## Setting the maximum atomic spin moment of MnGeN2 (P3m1) by varying the biaxial strain in the (0001) plane

To find out at which biaxial strain in the (0001) plane the maximum atomic spin moment of MnGeN2 (P3m1) equals 2.190 μB to within 0.030 μB, a series of PBEsol calculations was run in GPAW. All calculations were done on structures that had previously been relaxed with PBE. Only the settings -2, -1, 0, +1 and +2 % were available for the runs.

The first run, at +2 %, gives 2.690 μB. Run one used an end setting and came out too high. That leaves settings on one side only. Next is 0 %, which gives 2.266 μB. Because the last step was in the right direction but too small, -1 % was tried next, further along, and it gives 2.191 μB. This meets the target of 2.190 μB within the tolerance, which brought the search to an end.